Sought: the share of Si replaced by Ge that gives Si (diamond) a Debye temperature of 417.87 K, within 10.00 K. All runs were made with LDA in CP2K 2026.2. No settings other than 0, 25, 50, 75 and 100 % were considered in the calculations.

First, a run at 25 % is performed, giving 537.56 K. This is too high, and the direction cannot be told from one run, so a second run is made at 0 %, giving 642.36 K.

A linear estimate through the last two results gives about 54 %. The closest available setting, 50 %, is used next and yields 470.48 K. The last two runs, joined by a straight line, place the target at about 65 %. At 75 %, the nearest setting available, 415.20 K is obtained. The deviation from the target is within the tolerance. The search was therefore closed.